## Tuning the transverse strain of AlGaPN (Pmm2) by strain along [100] under uniaxial stress

The transverse strain of AlGaPN (Pmm2) should come to 0.261 %, within 0.050 %. The strain along [100] under uniaxial stress that achieves this is sought with PBEsol in VASP 6.6.1. Runs are possible only at -1.5, -0.75, +0.75 and +1.5 %.

Run one: −1.5 %, giving 0.459 %. The value so far is too high. Since a crystal that is stretched in one direction usually shrinks across it, the next setting is +0.75 %. It gives −0.228 %. Drawing a straight line through the last two results puts the target at about −0.85 %. The run at −0.75 %, the nearest setting, gives 0.227 %. This lies within the tolerance. Done in three runs.